This exercise finds the biaxial strain in the (0001) plane giving AlN (wurtzite) a lattice thermal conductivity at 300 K of 236 W/(m K), within 5 W/(m K). All runs are PBEsol calculations in GPAW. The calculations can be set up for the following settings and no others: -1.2, 0, +1.2 and +2.4 %.

The search begins at 0 %, with a result of 305 W/(m K).

Too high, but a single point does not tell the direction. The second run, at +2.4 %, gives 236 W/(m K).

This meets the target of 236 W/(m K) within the tolerance, and the search stops.